Among 14 crystals of three elements, we seek one whose effective electron mass is 0.28 mₑ within 0.01 mₑ, calculating candidates one by one with PBEsol in Quantum ESPRESSO 7.5. Earlier calculations give the band gap of each candidate, listed in the table below.

\begin{tabular}{lrr}
\hline
candidate & structure & band gap (eV) \\
\hline
Rb2MnF4 & I4/mmm & 2.175 \\
HfGa4O8 & C2/m & 2.864 \\
Li4PCl & R-3m & 0.688 \\
Zn2HgS3 & P3m1 & 0.624 \\
NaPt2S3 & R-3m & 1.007 \\
K2MgI4 & I4/mmm & 2.502 \\
YInS2 & R3m & 0.596 \\
CsCdF3 & cubic perovskite & 3.153 \\
Rb4Cl3F & Pm-3m & 4.541 \\
Li6NCl3 & P-3m1 & 2.074 \\
TlCu7O4 & C2/m & 0.447 \\
SrCu2O2 & I4\_1/amd & 1.700 \\
YAgSe2 & P3m1 & 1.515 \\
Zr3GeO8 & P-4m2 & 1.091 \\
\hline
\end{tabular}

The choice is guided by earlier results for crystals of three elements: in these, a larger band gap mostly comes with a larger effective electron mass. Calculation starts with Zn2HgS3, whose effective electron mass comes out at 0.10 mₑ. The next candidate, Li6NCl3, has a larger band gap of 2.074 eV, chosen because the last result was too low. Its result is 0.47 mₑ. A straight line through the last two results puts the target at a band gap of about 1.329 eV. Of the remaining candidates, YAgSe2 comes nearest with 1.515 eV and gives 0.20 mₑ. The last two results, taken along a straight line, suggest a band gap of roughly 1.681 eV. Among the candidates left, SrCu2O2 with 1.700 eV is the closest match and gives 0.28 mₑ. This is the crystal sought, and the search ends.